Worked exercise: searching crystals that contain gallium for a given formation energy

Calculations with r2SCAN+D4 in VASP 6.6.1, one candidate at a time, are used to find which of 15 crystals that contain gallium has a formation energy of −0.836 eV/atom, within 0.070 eV/atom. The table below lists the candidates with their mean atomic mass, which is already known.

```
candidate          mean atomic mass (u)
Zn2GaIn3O8 (R-3m)                 48.07
GaTe (R3m)                        98.66
GaBAsP (P3m1)                     46.61
GaInSb2 (P3m1)                   107.02
GaIn3Te4 (P3m1)                  115.57
Ga2TeSe (P6_3mc)                  86.50
GaIn3S4 (P3m1)                    67.80
Ga2S5 (C2/m)                      42.82
GaS (R3m)                         50.89
Ga2SbAs (P3m1)                    84.03
GaBSb2 (P-4m2)                    81.01
GaSe (R3m)                        74.35
Ga4TeSeS2 (P3m1)                  68.70
MgZn2GaInO6 (Pm)                  39.60
GaTlS2 (P3m1)                     84.56
```

For crystals that contain gallium, earlier results suggest that the formation energy tends to be higher when the mean atomic mass is higher. We let this guide the search.

We start with GaInSb2. The calculation gives −0.180 eV/atom.

This is too high, so we turn to a crystal with a lower mean atomic mass: GaBSb2, with 81.01 u. It gives 0.205 eV/atom.

The result for GaBSb2 moved away from the target, against the rule of thumb. So the mean atomic mass is not all that counts, and we continue. Since the value is too high, we look for a lower mean atomic mass. MgZn2GaInO6, at 39.60 u, gives −2.027 eV/atom.

The linear estimate from the last two results is a mean atomic mass of about 61.70 u. We take GaIn3S4, whose mean atomic mass of 67.80 u is nearest, and obtain −0.737 eV/atom.

We are above the target, so we move to GaS, with a lower mean atomic mass of 50.89 u. Its result is −0.819 eV/atom.

This is the crystal we were looking for, so the search ends after five runs.